## Finding the right biaxial strain in the (001) plane for a target extinction coefficient at 193 nm of CsPbI3 (Cmcm)

At what biaxial strain in the (001) plane is the extinction coefficient at 193 nm of CsPbI3 (Cmcm) equal to 1.14, within 0.01? We settle this with r2SCAN (shifted to the B3LYP gap) calculations in VASP. Only the settings -0.8, 0, +0.8 and +1.6 % can actually be computed here.

Starting at +0.8 %, we obtain 1.00.

The value is too low, and one run alone does not show the direction, so we add a run at +1.6 %. Result: 0.91.

Drawing a straight line through the last two results, we expect the target at about -0.44 %. At -0.8 %, the nearest setting we can use, the result is 1.14.

This is within the tolerance, and no further runs are needed.